Tuning the effective hole mass of WMoSe2S2 (Pm) by varying the biaxial strain in the (001) plane

At what biaxial strain in the (001) plane does the effective hole mass of WMoSe2S2 (Pm) reach 1.01 mₑ, to within 0.03 mₑ? We answer this with calculations using GLLB-SC in GPAW. The geometries come from an earlier relaxation with PBE+D3(BJ). The set of available settings is limited to -4.5, -3, -1.5 and 0 %.

The first calculation is made at 0 % and gives 0.78 mₑ. At the extreme setting the value is too low. With no setting further out to try, the search has to continue on the opposite side, and −3 % is the next candidate. Its result is 0.96 mₑ. A straight line through the last two runs reaches the target at about −3.8 %. The nearest available setting is −4.5 %, which gives 1.10 mₑ. Neither −4.5 % nor −3 % gives a result within the tolerance, even though the target of 1.01 mₑ lies between them and they are adjacent settings. The closest result is that of −3 %, namely 0.96 mₑ, and a linear estimate places the target at about −3.5 %.

The following table gathers the runs described above, listed in the order they were done.

| strain (%) | hole mass (mₑ) |
|---|---|
| 0 | 0.78 |
| −3 | 0.96 |
| −4.5 | 1.10 |